Here the search runs over 10 crystals that contain indium. The aim is a formation energy of -0.22 eV/atom, within 0.05 eV/atom, and each candidate is calculated separately with LDA in VASP.

Earlier calculations give the volume per atom of every candidate. These values are collected in the following table.

| candidate | volume per atom (Å³) |
|---|---|
| Zr3Ga3In2 (P-6m2) | 19.701 |
| AlGaInN3 (P2_1) | 11.957 |
| InAlN2 (I-42d) | 12.437 |
| ZnInGe (half-Heusler) | 21.335 |
| Al5InN6 (P-3m1) | 8.806 |
| InB2Sb2As (I-4m2) | 21.049 |
| ScInN2 (Cm) | 14.348 |
| InCoCuAu (F-43m) | 14.070 |
| AlIn2As2P (Cm) | 24.767 |
| ScInN2 (P4/mmm) | 11.651 |

In earlier results for crystals that contain indium, the crystals whose volume per atom is larger mostly have a formation energy that is higher. This trend guides the choice. The search starts with InB2Sb2As. Its formation energy is 0.31 eV/atom. Too high. Following the rule of thumb, we choose ScInN2 (Cm), whose volume per atom of 14.348 Å³ is smaller, and find -1.08 eV/atom. The two latest results, taken on a straight line, point to a volume per atom of roughly 18.494 Å³. We choose Zr3Ga3In2, whose volume per atom of 19.701 Å³ is the nearest remaining, and obtain -0.33 eV/atom. Taken as a whole, the search leads to a plain conclusion. According to both the results and the rule that steered the search, a crystal meeting the target of -0.22 eV/atom would need a volume per atom between 19.701 Å³ and 21.049 Å³. None of the remaining candidates has a volume per atom in that range, so no further run followed the three runs already made. Of the crystals computed, Zr3Ga3In2 came closest, with -0.33 eV/atom.